# Searching among crystals of space group R-3m for a target longitudinal speed of sound

Which of 13 crystals of space group R-3m has a longitudinal speed of sound of 6.22 km/s, within 0.10 km/s? To find out, the longitudinal speed of sound was calculated for one candidate after another with PET-OMat-S in UPET.

The following table shows the mean nearest-neighbour distance of each candidate, which was obtained in earlier calculations.

```
candidate   mean nearest-neighbour distance (Å)
CrFe3                                    2.4674
Ta4CrC5                                  2.1921
KN3                                      1.6127
Ni2Cu2Ir                                 2.5301
Mg2ZnCdO4                                2.1773
LaMg2Pd9                                 2.7581
Ge5Te3Se2                                2.9215
Ni3Pd                                    2.4949
Al2Co5Pt                                 2.4326
SiGe4                                    2.4504
InCuTe2                                  2.8712
Pt4GeS5                                  2.5296
Ta2Nb2WSi5                               2.5558
```

The choice of candidates was guided by earlier results for crystals of space group R-3m, in which a larger mean nearest-neighbour distance is mostly accompanied by a lower longitudinal speed of sound.

For the first candidate, SiGe4, the longitudinal speed of sound is 5.19 km/s.

Since the result is too low, I moved to Mg2ZnCdO4, whose mean nearest-neighbour distance is smaller at 2.1773 Å, and this gives 6.56 km/s.

A linear estimate based on the last two results suggests a mean nearest-neighbour distance of about 2.2451 Å. Of the remaining crystals, Ta4CrC5 (2.1921 Å) lies nearest to this, and its result is 6.28 km/s.

This is close enough to 6.22 km/s to meet the tolerance, so this crystal is the one that was wanted.